**Thickness of a film with (110) faces required for a given electron affinity of SrS (rock salt)**

Calculations with r2SCAN in VASP 6.6.1 are used to find the thickness of a film with (110) faces that gives SrS (rock salt) an electron affinity of 1.724 eV, with a tolerance of 0.010 eV. Runs are available at 4.2, 8.5, 12.7 and 16.9 Å and at no intermediate or further settings.

The first run, at 16.9 Å, gives 1.794 eV. With the first run at the edge of the range giving too high a value, the search could only move in one direction. 12.7 Å was therefore used next and gave 1.718 eV. Since this is close enough to 1.724 eV, the search is complete.